Can one of 11 crystals of three elements reach a band gap of 1.757 eV? A match within 0.040 eV counts. We test candidates one after another with SCAN, run in GPAW. The structures themselves were not relaxed here. That was done before, with r2SCAN+D3(BJ). We already know the mean atomic mass of all candidates. Here it is.

```
candidate         mean atomic mass (u)
Hf3Se5S (R3)                       107
Ga4Se3S (Cm)                        68
ScInSe3 (P3m1)                      79
Ga2TeSe (P6_3mc)                    87
Ga2TeS (R3m)                        75
Al2SeS (Cm)                         41
W4Se3S5 (Pm)                        94
Ga3InTe4 (P3m1)                    104
W4Se7S (Cm)                        110
Ga4Se3S (P3m1)                      68
PtTeSe (P3m1)                      134
```

Among crystals of three elements, a higher mean atomic mass mostly goes with a smaller band gap, according to earlier results. The search uses this to pick the next candidate.

First up is Ga2TeSe, with a band gap of 0.825 eV.

The result is below the target. We turn to a crystal with a lower mean atomic mass: Al2SeS, at 41 u. Its result is 1.771 eV.

This is the crystal the search was looking for.